Finding the biaxial strain in the (100) plane that gives Sn2SeS3 (Cm) a target in-plane stress

We ask at which biaxial strain in the (100) plane the in-plane stress of Sn2SeS3 (Cm) reaches −1.38 GPa, within 0.20 GPa, and answer with MACE-MPA-0+D3(BJ) calculations in MACE 0.3.16. Runs are available at -1.5, -0.75, +0.75 and +1.5 % and at no other setting.

The search begins at +1.5 %, which gives 2.26 GPa. It is known that more stretching needs more tensile stress. As the present result is too high, the search continues with −0.75 % and finds −1.29 GPa. The value is close enough to the target, so the search concludes after two runs.